The question is which strain along [0001] under uniaxial stress gives Sc2InN3 (P-3m1) a uniaxial stress of -6.92 GPa, to within 0.70 GPa. I answered it with LDA calculations in GPAW. Runs are only available at -2, -1, +1 and +2 %.

The first run, at -1 %, gives -3.58 GPa.
More stretching needs more tensile stress. With the current value too high, that points to -2 %, and the run there gives -7.14 GPa.
This is within the tolerance, and the search is done.